## Dependence of the density of Bi3SbTe3S3 (Cm) on the share of S replaced by Se

At what share of S replaced by Se does the density of Bi3SbTe3S3 (Cm) come to 7.444 g/cm³, within 0.020 g/cm³? To find out, calculations were run with PBE+D3(BJ) in VASP 6.6.1. Calculations are available only at the settings 0, 33.3, 66.7 and 100 %.

A first calculation at 33.3 % gives a value of 7.112 g/cm³. The first result falls short of the target. To learn which way the value changes, a second run is made at 66.7 %, and it yields 7.296 g/cm³. The last two results, joined by a straight line, point to about 94 %. Since the nearest available setting is 100 %, the next run is made there. It gives 7.450 g/cm³. This is close enough to the target of 7.444 g/cm³, and the search stops.

The complete sequence of runs is shown in the table that follows, from first to last.

| share replaced (%) | density (g/cm³) |
|---|---|
| 33.3 | 7.112 |
| 66.7 | 7.296 |
| 100 | 7.450 |